**Volume per atom of NaLaHf2O6 (Amm2) as a function of pressure**

At which pressure does NaLaHf2O6 (Amm2) attain a volume per atom of 13.42 Å³, within a tolerance of 0.03 Å³? Calculations with MACE-MPA-0 in MACE 0.3.16 are used to answer this. Runs can be carried out at 0, 2, 4 and 6 GPa only.

Starting at 0 GPa, the value obtained is 13.95 Å³. The present value is too high. As pressure lowers the volume per atom, the appropriate next setting is 2 GPa. The calculation at this setting gives 13.76 Å³. The straight line through the two latest results crosses the target at about 5.6 GPa. Accordingly, the next run is made at 6 GPa, the closest available setting. It gives 13.43 Å³. As this lies within the tolerance, the search terminates here.